**A crystal with the wanted Debye temperature among crystals of space group Im-3**

We go through 8 crystals of space group Im-3 one at a time, computing the Debye temperature with PET-OMat-S in UPET 0.3.1, until one lands within 8.00 K of 358.20 K.

For each candidate, the mean nearest-neighbour distance is already known from earlier calculations. The table collects these values.

```
candidate  mean nearest-neighbour distance (Å)
TaAl12                                    2.77
IrBi3                                     2.75
IrP3                                      2.27
IrAs3                                     2.48
IrSb3                                     2.65
TiGa12                                    2.82
NaNi4Sb12                                 2.65
NaCo4Sb12                                 2.61
```

Earlier results for crystals of space group Im-3 show that those with a larger mean nearest-neighbour distance mostly have a lower Debye temperature. This guides the choice of candidates.

We start with NaCo4Sb12 and get 300.12 K. Below target, so a smaller mean nearest-neighbour distance is next: IrAs3 (2.48 Å) gives 356.54 K. This crystal fits 358.20 K, so the search closes after two runs.